## Tuning the density of Ge2SbPO (Cm) by biaxial strain in the (100) plane

At which biaxial strain in the (100) plane does the density of Ge2SbPO (Cm) come to 5.137 g/cm³, within 0.009 g/cm³? We answer this with calculations using LDA in CP2K. The setup permits runs at -2.25, -1.5, -0.75 and 0 %. No intermediate or further settings enter the calculation.

We start at 0 % and obtain 4.957 g/cm³. The current value is too low. Since stretching a crystal usually lowers its density, the search moves to −0.75 %, which gives 5.015 g/cm³.

Drawing a straight line through the last two results, we expect the target at about −2.33 %. The run at −2.25 %, the nearest setting, yields 5.133 g/cm³. This lies within the tolerance, and the search ends after three runs.